## Finding the thickness of a film with (001) faces at which Ta (bcc) reaches a target density of states near the Fermi level

In this protocol the thickness of a film with (001) faces is varied until the density of states near the Fermi level of Ta (bcc), calculated with LDA in PySCF 2.15.1, matches 0.76 states/eV per atom within 0.01 states/eV per atom. Before these calculations, the crystal structures had been relaxed with PBEsol. Within the present set of calculations, the setting can take only the values 4.9, 9.8, 14.8 and 19.7 Å, and values in between are not accessible.

At 14.8 Å, the starting point of the search, the result is 0.92 states/eV per atom. This value is too high, and since a single run does not show which way to go, a second run is made at 4.9 Å. It gives 0.76 states/eV per atom. Since this falls inside the tolerance, the search ends, after two runs in total.